My target is a volume per atom of 18.51 Å³ for AlAs (rock salt), with a tolerance of 0.03 Å³. I vary the share of Al replaced by Ga and calculate each setting with PBEsol in the unnamed code. I can only run calculations at the following settings: 0, 25, 50, 75 and 100 %.

At 50 % I get 18.37 Å³. The result lies below the target. To find out which way to go, I added a run at 25 %, with a result of 18.23 Å³. On a linear estimate through the last two runs, the target lies at about 75 %. I used 75 %, the nearest available, and obtained 18.51 Å³. That is close enough to the target of 18.51 Å³, and the search ends here.